On the biaxial strain in the (001) plane needed for a given effective hole mass in MgTiO3 (C2/m)

The question here is the biaxial strain in the (001) plane at which MgTiO3 (C2/m) attains an effective hole mass of 2.599 mₑ, within 0.030 mₑ, and it is answered by calculations with r2SCAN in VASP 6.6.1. Runs could be performed at 0, +1, +2 and +3 % and at no other settings.

Starting at +2 %, the value obtained is 2.738 mₑ. Since the value is too high and a single run gives no direction, a second one follows at 0 %, yielding 2.281 mₑ. Drawing a straight line through the last two results puts the target near +1.4 %, so the next run is at +1 %, the closest setting available. It gives 2.585 mₑ. The result falls within the tolerance, which concluded the search.